At which pressure does the density of H3C4S3N (P2_1/c) come to 1.942 g/cm³, within 0.010 g/cm³? We answer this with calculations using r2SCAN+D3(BJ) in the unnamed code. Runs are possible only at 0, 0.5, 1 and 2 GPa, and the search therefore stays within this set.

Starting at 0 GPa, we find 1.817 g/cm³. The current value is too low. Since pressure raises the density, the search moves to 0.5 GPa, which gives 1.889 g/cm³. From a linear estimate through the last two points, the target lies at about 0.87 GPa. At the nearest setting, 1 GPa, we find 1.945 g/cm³. This lies within the tolerance, and the search ends after three runs.